Which of 13 crystals of space group P-62m has a maximum atomic spin moment of 0.4 μB, within 0.1 μB? We answer this by calculating the maximum atomic spin moment with r2SCAN in VASP, one candidate after the other. The crystal structures were relaxed beforehand with PBEsol, a different method from the one used for these values.

For each candidate, the density of states near the Fermi level is already available from earlier calculations. The values are as follows.

| candidate | DOS within 0.2 eV of the Fermi level (states/eV per atom) |
|---|---|
| CeCdPd | 1.32 |
| Ti3Co3SiGe2 | 0.64 |
| MnCuP | 0.48 |
| Co5Cu | 0.63 |
| MnNiP | 0.61 |
| PdRuSi | 0.56 |
| CeHgPd | 1.30 |
| CrNiAs | 0.25 |
| CoRhAs | 0.60 |
| MnRhGe | 0.30 |
| MnPdGe | 0.29 |
| MnAuP | 0.58 |
| FeRhGe | 0.55 |

The search is guided by a trend seen in earlier results for crystals of space group P-62m. Those with a higher density of states near the Fermi level mostly have a smaller maximum atomic spin moment.

1. Our first calculation, for CrNiAs, gives a maximum atomic spin moment of 3.3 μB.
2. Since the value is too high, we pick Ti3Co3SiGe2, whose density of states near the Fermi level is higher at 0.64 states/eV per atom. The calculation gives 0.4 μB.

Its result is within the tolerance, so the search stops here with this crystal as the answer.